The target is a density of states near the Fermi level of 0.226 states/eV per atom ± 0.005 states/eV per atom for RuB2 (Pmmn). The thickness of a film with (100) faces is varied and each setting is evaluated with r2SCAN in the unnamed code. Calculations are available only at the following settings: 5.7, 10, 14.3 and 18.5 Å.

The first setting, 5.7 Å, yields 0.334 states/eV per atom. With the first result, obtained at the end of the range, exceeding the target, the remaining candidates all lie on one side. 14.3 Å follows and yields 0.242 states/eV per atom.

Proceeding in the same direction to 18.5 Å gives 0.226 states/eV per atom. As this is within tolerance of the target value, no further runs are needed.